# Matching a target ionisation energy within sheets that contain arsenic

Among 9 sheets that contain arsenic, we look for one with an ionisation energy of 5.8 eV within 0.1 eV, calculating candidates one at a time with LDA in GPAW. The structures had been relaxed with PBE+D3(BJ) before these calculations. Values of band gap for all candidates, taken from earlier calculations, are as follows.

```
candidate             form  band gap (eV)
As2O3         single layer            3.8
SbAsTe2Se         2 layers            0.5
Bi2SbAsTe5Se  single layer            0.5
AsPS3             4 layers            1.6
SbAsTe2S      single layer            0.8
As2Se3            3 layers            0.9
Si3As2O9          2 layers            5.0
GeAsSe            2 layers            1.5
BiAsN2F2          2 layers            2.2
```

The choice uses the trend found earlier for sheets that contain arsenic: a larger band gap mostly comes with a higher ionisation energy.

SbAsTe2Se comes first and gives 5.0 eV. Being too low, the result calls for a larger band gap. BiAsN2F2, with 2.2 eV, gives 6.3 eV. From the last two results, a straight line suggests a band gap of about 1.5 eV. GeAsSe, with 1.5 eV, is nearest among the rest and gives 5.8 eV. This result is within tolerance of the target, so this is the crystal sought.